The ionisation energy of Si2Ge (C2/c) as a function of thickness of a hydrogen-capped film with (001) faces: locating a target value

The question is at which thickness of a hydrogen-capped film with (001) faces the ionisation energy of Si2Ge (C2/c) reaches 4.259 eV, within 0.010 eV. We answer it with AM05 calculations in SIESTA 5.4.2. The calculations used structures that had first been relaxed with PBE. Keep in mind that calculations are possible at 6.5, 9.7, 12.9 and 16.2 Å and at no other settings.

The starting point is 9.7 Å, with a result of 4.386 eV. This is too high, and one point alone does not tell us which way to move. The second run, at 6.5 Å, gives 4.547 eV. The last step went the wrong way. We turn around and try 12.9 Å, on the other side. It gives 4.304 eV. The last step went the right way but not far enough. We go further, to 16.2 Å, and obtain 4.255 eV. Since this value is within the tolerance, we stop here, after four runs.